Calculations with PBEsol in VASP are used to find the share of N replaced by P that gives BN (single layer) an electron affinity of 4.18 eV, with a tolerance of 0.20 eV. Runs are available at 0, 33.3, 66.7 and 100 % and at no intermediate or further settings.

At 33.3 %, the first calculation gives 2.72 eV. This is too low. Since one run does not show which direction to go, a second run is made at 0 %. It gives 1.26 eV. A straight line through the last two runs reaches the target at about 67 %. The nearest available setting is 66.7 %, which gives 3.60 eV. The change was in the right direction but too small. Going further, to 100 %, gives 4.30 eV. This meets the target within the tolerance. The search stops here, with four runs made in total.